### Al2S3 (Cc): choice of biaxial strain in the (001) plane for a target mean nearest-neighbour distance

Question: which biaxial strain in the (001) plane brings the mean nearest-neighbour distance of Al2S3 (Cc) to 2.217 Å, within 0.001 Å? Method: MACE-MPA-0+D3(BJ) in MACE. The choice of setting is limited to -4.5, -3, -1.5 and 0 %.

First run: 2.222 Å at 0 %. So far the result is too high. Since stretching a crystal usually moves its atoms apart, the search moves to -1.5 %. The value there is 2.216 Å. That is within the allowed distance from 2.217 Å. The search is complete. Interpolating between runs gives about -1.25 % for exactly 2.217 Å.